Problem: at which strain along [010] under uniaxial stress does the minimum direct gap of Si5Ge6Sn (C2) reach 0.417 eV, within 0.010 eV? Calculations with PBEsol in GPAW answer this. Runs can be done only at 0, +1, +2 and +3 %.

Run one is made at 0 % and gives 0.484 eV. Result of the first run: too high, at an extreme setting. That leaves the settings on one side only. Next: +2 %, which gives 0.386 eV. From the last two runs, a linear estimate gives about +1.4 %. Of the settings available, +1 % is nearest: 0.434 eV. The target of 0.417 eV lies between the results for +1 % and +2 %, which are neighbouring settings, but neither result is within the tolerance. The closest is +1 %, with 0.434 eV. A straight line between the two results reaches the target at about +1.4 %.